The aim is to find, among 12 indium vacancies in crystals that contain phosphorus, a crystal whose defect formation energy is 2.208 eV within 0.080 eV. Each candidate is calculated in turn with PET-OMat-S in UPET.

Earlier calculations supply the maximum shift of a host atom for all candidates, which are listed here.

| candidate | crystal structure | defect | max. shift of a host atom (Å) |
|---|---|---|---|
| In4Sb3P | Pmm2 | In vacancy (next to 4 Sb), cell of 31 atoms | 0.5 |
| In7As6P | R3 | In vacancy (site 1 of 3), cell of 27 atoms | 0.3 |
| GaIn3As3P | Pmm2 | In vacancy (next to 4 As), cell of 31 atoms | 0.5 |
| AlGa2In3P6 | Pm | In vacancy (site 3 of 3), cell of 23 atoms | 0.3 |
| AlGaInP3 | P3m1 | In vacancy, cell of 23 atoms | 0.2 |
| In6SbAs2P3 | P-4m2 | In vacancy (site 3 of 3), cell of 23 atoms | 0.2 |
| AlInB2P4 | R3m | In vacancy, cell of 31 atoms | 0.7 |
| GaInAsP | P3m1 | In vacancy (next to 4 As), cell of 31 atoms | 0.4 |
| InBSbP | R3m | In vacancy, cell of 27 atoms | 0.4 |
| Ga2In2AsP3 | R3m | In vacancy (next to 4 P), cell of 31 atoms | 0.2 |
| GaIn4As2P3 | Cm | In vacancy (next to 3 As and 1 P), cell of 29 atoms | 0.4 |
| AlIn2Sb2P | P3m1 | In vacancy (next to 1 P and 3 Sb), cell of 23 atoms | 0.5 |

For indium vacancies in crystals that contain phosphorus, earlier results show that the defect formation energy is mostly lower when the maximum shift of a host atom is larger, so the next candidate is chosen with that in mind.

1. The In vacancy in In7As6P comes first. Its defect formation energy is 3.339 eV.
2. The result is too high. Next is the In vacancy in InBSbP, whose maximum shift of a host atom is larger at 0.4 Å, and it gives 2.194 eV.

It is therefore the crystal that was sought, and no further candidates need checking.